At which biaxial strain in the (001) plane would the in-plane stress of Na2CO3 (C2/m) come to 0.88 GPa, within 0.20 GPa? This was determined by PBEsol calculations in SIESTA. The set of settings at which runs could be made was restricted to -1.5, -0.75, +0.75 and +1.5 %.

Starting at +1.5 %, the calculated value was 1.66 GPa.

The run left the value too high. As more stretching needs more tensile stress, the setting was moved to +0.75 %, and the result was 0.84 GPa. The tolerance was met at this point, and the search ended.